Calculations with PBE+D2 in ABINIT are used to find the biaxial strain in the (0001) plane that brings the band gap of Na2HCl (R-3m) to 4.117 eV within 0.007 eV. Calculations are available only at the following settings: 0, +1, +2 and +3 %.

The search begins at 0 %, which gives 4.212 eV.

The opening run was placed at the end of the range and returned a value above the target. This leaves candidate settings on one side only. The run at +1 % follows and yields 4.161 eV.

From a straight line through the previous two points, the target should be reached at roughly +1.9 %. The next run, at +2 %, gives 4.112 eV.

This is within the tolerance of the target, and the search ends.